# Finding the strain along [100] under uniaxial stress at which AlClO (Pmmn) has the desired transverse strain

Calculations with r2SCAN+rVV10, run in VASP 6.6.1, are used to find the strain along [100] under uniaxial stress that gives AlClO (Pmmn) a transverse strain of 0.5 % within 0.1 %. Only the settings -2, -1, +1 and +2 % are available for runs.

Starting at +1 %, the result is −0.2 %.

It is known that a crystal that is stretched in one direction usually shrinks across it. With the current value too low, this points to −2 % as the next setting, which gives 0.5 %. This meets the target: at −2 %, the value is 0.5 %. In all, two runs were made.